In this example we had 14 crystals that contain mercury and wanted to find one with an effective electron mass of 0.628 mₑ, within 0.020 mₑ. We calculated the effective electron mass with r2SCAN in VASP, one candidate at a time.

For each candidate, the band gap was available from earlier calculations, and we gathered these values into the table below.

```
candidate,structure,band gap (eV)
Rb2HgF4,I4/mmm,2.4
Zn2Hg2PbS5,Imm2,1.3
Ag2HgSiTe3S,Cm,0.6
Zn2CdHgTe4,Cm,0.8
Mg2ZnCd2HgTe6,C2,1.4
Cd3HgTe4,R3m,0.5
Cd2HgTe2Se,I-4m2,0.4
Zn3CdHg2S6,Cm,1.1
AlCdCuHgSe4,I-4,0.4
AgHgPS3,Cc,1.4
ZnCd2HgSe2S2,Aem2,0.8
Mg7HgTe8,Pm,1.7
Mg6CdHgF16,C2/m,4.0
ZnHgPbSe3,P3m1,0.9
```

We used a trend seen in earlier results for crystals that contain mercury: those with a larger band gap mostly had a larger effective electron mass. This guided which candidate we picked.

Our first calculation was for Mg6CdHgF16, which gave 1.018 mₑ.

The result was above the target. We therefore picked Mg7HgTe8, with a smaller band gap of 1.7 eV, and got 0.198 mₑ.

The last value was too low, so we looked for a larger band gap. With 2.4 eV, Rb2HgF4 fit, and it gave 0.629 mₑ.

Its result fell within the tolerance of the target, and we ended the search after three runs.